I look for the share of Sb replaced by As that gives GaAlSb2 (Cm) a Debye temperature of 349.90 K, within 4.00 K. Method: PBE, run in VASP 6.6.1. I can only run the calculation at 0, 25, 50, 75 and 100 %.

Starting point 25 %. Result: 279.64 K. Too low, direction unknown. I try 50 % and get 294.34 K. Still short of the target. I move further, to 100 %: 350.96 K. This is close enough to 349.90 K. The search ends after three runs. If interpolated between runs, 349.90 K falls at about 99.1 %.